### Finding the strain along [0001] under uniaxial stress that gives P (R-3m) a chosen exciton binding energy

We look for the strain along [0001] under uniaxial stress that brings the exciton binding energy of P (R-3m) to 0.864 eV within 0.006 eV, using HSE06+BSE in VASP. A relaxation with HSE06+D3 provides the crystal structures used here. Only -1.2, 0, +1.2 and +2.4 % are available as settings for the runs.

The first run, at −1.2 %, gives 0.736 eV. Since the first run sits at the end of the range and falls short, the next step goes the only way left. We try +1.2 % and obtain 0.837 eV. Through the last two results, a straight line hits the target near +1.8 %. At +2.4 %, the nearest setting we can use, we get 0.862 eV. With this run the target 0.864 eV is met within the tolerance. The search is complete after three runs.